Finding the pressure that gives NbAu2 (P6/mmm) the wanted mean nearest-neighbour distance

So, for NbAu2 (P6/mmm), we're looking for the pressure where the mean nearest-neighbour distance comes out at 2.7012 Å, within 0.0020 Å. Each run is an r2SCAN calculation in GPAW. Before guessing, remember that the setting can only be 0, 4, 8 and 12 GPa, because those are the runs we are able to do.

Our first run is at 0 GPa, and it returns 2.7193 Å. So far the result is too high. We know that pressure usually brings the atoms closer together. That points us to 8 GPa, which comes out at 2.6857 Å. A linear estimate from the last two runs points to about 4.3 GPa. Taking the nearest available setting, 4 GPa, we get 2.7016 Å. That is within the tolerance, so we stop.